Tuning the volume per atom of Sr2H2BrCl (P4mm) through the strain along [100] under uniaxial stress

This section searches for the strain along [100] under uniaxial stress at which Sr2H2BrCl (P4mm) has a volume per atom of 19.05 Å³, within 0.01 Å³. The runs use LDA in SIESTA 5.4.2. At present, the runs are limited to -1.6, -0.8, 0, +0.8 and +1.6 %.

At 0 %, the starting run gives 19.13 Å³. So far the result is too high, and stretching a crystal usually gives it more volume. This points to -0.8 % as the next setting. It gives 19.07 Å³. Since the direction was right but the step too small, -1.6 % comes next, with 19.01 Å³. Although the target of 19.05 Å³ lies between the results for -1.6 % and -0.8 %, no available setting reaches it within the tolerance. These two settings are neighbours. The closest result belongs to -0.8 %, at 19.07 Å³, and interpolating linearly gives about -1.07 % for the target.